### Y2MgGeS6 (P-6m2): matching a target volume per atom by varying the pressure

We searched for the pressure that gave Y2MgGeS6 (P-6m2) a volume per atom of 21.566 Å³, within 0.200 Å³. The calculations used PET-MAD-S 1.6 in UPET. We could run the calculations at 0, 2, 4 and 8 GPa and at no other settings.

The first run was at 0 GPa. It gave 23.509 Å³. So far the result was too high. It is known that pressure lowers the volume per atom. That pointed to 2 GPa as the next setting. The run gave 22.803 Å³. We drew a straight line through the last two results. It hit the target near 5.5 GPa. We ran the closest setting, 4 GPa, and got 22.200 Å³. The linear estimate from the last two runs was about 6.1 GPa. The nearest setting we could use was 8 GPa. There the value was 21.205 Å³. Results for the neighbouring settings 4 GPa and 8 GPa bracketed the target of 21.566 Å³. Neither was close enough. The best was 8 GPa, with 21.205 Å³. A straight line between the two results hit the target at about 6.5 GPa. No setting was found.